Choosing the strain along the line at right angles to a shortest lattice vector under uniaxial stress to tune the mean nearest-neighbour distance of InS (single layer)

We searched for the strain along the line at right angles to a shortest lattice vector under uniaxial stress that brings the mean nearest-neighbour distance of InS (single layer) to 2.514 Å within 0.001 Å, using PBEsol in Quantum ESPRESSO. The calculations are limited to -1.5, -0.75, 0, +0.75 and +1.5 %.

At 0 %, the starting value is 2.519 Å. Because stretching a crystal usually moves its atoms apart, a result that is too high points to -0.75 %. That run gives 2.515 Å. That matches 2.514 Å within tolerance, so the search stops here, after two runs.